### Finding the strain along [010] under uniaxial stress that gives Nb4AsP3 (Pmm2) a chosen transverse strain

At what strain along [010] under uniaxial stress does the transverse strain of Nb4AsP3 (Pmm2) reach −0.55 %, to within 0.05 %? We answer this with calculations using SevenNet-l3i5 in SevenNet. The choice is restricted to -1.5, -0.75, +0.75 and +1.5 %, since these are the only settings at which a run can be made.

Starting at −0.75 %, we find 0.27 %. So far the value is too high. Physics gives a clear hint here: a crystal that is stretched in one direction usually shrinks across it. Following that hint, we move to +0.75 % and obtain −0.26 %. The last two points, joined by a straight line, reach the target at about +1.57 %. At +1.5 %, the nearest setting, the result is −0.52 %. This result lies within the tolerance, which completes the search.

The following table summarizes each run described so far, keeping the order in which they were made.

| strain (%) | transverse strain (%) |
|---|---|
| −0.75 | 0.27 |
| 0.75 | −0.26 |
| 1.5 | −0.52 |